Which biaxial strain in the (001) plane gives NaC (I4_1/acd) the wanted minimum direct gap

To find the biaxial strain in the (001) plane that gives NaC (I4_1/acd) a minimum direct gap of 3.734 eV within 0.004 eV, I ran RPBE calculations in GPAW. These values rest on structures relaxed with PBE. The setup allows runs at 0, +0.75, +1.5 and +2.25 % and at no other settings.

Starting at +2.25 % gives 3.760 eV.

With the first run at the limit of the range giving a value that was too high, every remaining setting lies on one side of it. Next in line was +1.5 %, which gave 3.734 eV. That is within the tolerance of the target, so the search ends here.